Determination of the biaxial strain in its plane that sets the mean nearest-neighbour distance of ReWSe4 (single layer)

This search looks for the biaxial strain in its plane that gives ReWSe4 (single layer) a mean nearest-neighbour distance of 2.5295 Å, allowing 0.0006 Å. All runs are done in VASP with r2SCAN. The available settings are restricted to 0, +1.2, +2.4 and +3.6 %.

A first calculation at 0 % gives 2.5219 Å. So far the result is too low. It is known that stretching a crystal usually moves its atoms apart. The next setting is therefore +1.2 %, and it yields 2.5257 Å. The last two runs define a straight line that meets the target at about +2.4 %. At +2.4 %, the nearest setting available, the result is 2.5291 Å. That lies within the tolerance, so no further run is needed. Total: three runs.

The table below lists all runs described above in the order in which they were carried out.

```
strain (%)	mean nearest-neighbour distance (Å)
0	2.5219
1.2	2.5257
2.4	2.5291
```